Setting the volume per atom of Co5Si3Ge2 (P4/mmm) by varying the biaxial strain in the (001) plane

Calculations with PBEsol in the unnamed code are used to find the biaxial strain in the (001) plane at which the volume per atom of Co5Si3Ge2 (P4/mmm) equals 11.05 Å³ within 0.01 Å³. Only the settings 0, +0.75, +1.5 and +2.25 % are available for calculation, and no values in between can be run.

The first run, at +2.25 %, gives 11.15 Å³. It is known that stretching a crystal usually gives it more volume. Because the current value is too high, the next run used +0.75 % and obtained 11.10 Å³. The result moved the right way, though not far enough. At 0 %, the next run gives 11.05 Å³. This is within the tolerance. The search is complete after three runs.